The task is to pick from 15 crystals that contain magnesium the one whose formation energy is -0.485 eV/atom, to within 0.090 eV/atom. Each candidate in turn is calculated with PBE, using VASP.

From earlier calculations, the candidates have these volumes per atom:

| candidate | volume per atom (Å³) |
|---|---|
| MgCr2Ni4Ge6 (Cmmm) | 14.10 |
| MgSnO3 (I4/mcm) | 12.22 |
| MgZn4CdO6 (R3) | 13.05 |
| MgSn3O4 (P4/mmm) | 17.68 |
| MgSnPb4Se6 (P2/m) | 28.18 |
| MgZn2CdSe2S2 (Cmm2) | 24.02 |
| Li8MgCo4Hg3 (P-42m) | 15.17 |
| Mg2GeSnN4 (Pc) | 13.17 |
| Mg3Zn5O8 (Amm2) | 12.87 |
| MgTiO3 (cubic perovskite) | 11.29 |
| Mg9ZnCd2O12 (C2/m) | 10.34 |
| NdMg4Ni (Cmmm) | 22.29 |
| MgCd7O8 (P3m1) | 16.51 |
| MgSnN2 (I-42d) | 14.33 |
| Mg2Bi (antifluorite) | 30.27 |

For crystals that contain magnesium, earlier results show that a larger volume per atom mostly goes with a higher formation energy. This guides the choice.

The first calculation, for MgSnN2, gives a formation energy of -0.344 eV/atom.

The result exceeds the target, so a smaller volume per atom is needed. MgZn4CdO6 has 13.05 Å³ and gives -1.560 eV/atom.

The last two results, joined by a straight line, point to a volume per atom of about 14.18 Å³. Nearest among the remaining crystals is MgCr2Ni4Ge6, with 14.10 Å³. Its result is -0.166 eV/atom.

We need to come down, so we choose Mg2GeSnN4, whose volume per atom is smaller, at 13.17 Å³. This gives -0.455 eV/atom.

That matches the target of -0.485 eV/atom. The search ends here.